Selection by work function among films with (100) faces that contain germanium

This entry records a search among 9 films with (100) faces that contain germanium for one with a work function of 4.426 eV, to within 0.030 eV. Candidates are calculated one after another using PBE in GPAW.

Earlier calculations provide the mean nearest-neighbour distance for every candidate, as given in the following table.

| candidate | crystal structure | film | mean nearest-neighbour distance (Å) |
|---|---|---|---|
| Si2Ge3Pb(100) | I-4m2 | 6.2 Å | 2.558 |
| NiPtGe(100) | I-4m2 | 3.9 Å | 2.382 |
| Ti3Pt3SiGe2(100) | I-4m2 | 4.2 Å | 2.488 |
| Co2SiGe(100) | C2/m | 5.8 Å | 2.326 |
| SrNi2Ge2(100) | I4/mmm | 4.2 Å | 2.456 |
| Co3PdGe4(100) | C2/m | 17.3 Å | 2.411 |
| NiPtGe2(100) | Pmn2_1 | 7.3 Å | 2.411 |
| NaCdAu2Ge2(100) | Imm2 | 8.6 Å | 2.707 |
| TiVGe2(100) | Immm | 7.1 Å | 2.568 |

For films with (100) faces that contain germanium, previous results indicate that the work function is mostly smaller when the mean nearest-neighbour distance is larger. This is used to order the candidates.

The first calculation, for NiPtGe2(100), yielded 4.638 eV.

Too high. Following the rule of thumb, Ti3Pt3SiGe2(100) was chosen next for its larger mean nearest-neighbour distance of 2.488 Å, and it gave 4.410 eV.

This identifies the crystal in question, and no further candidates were examined.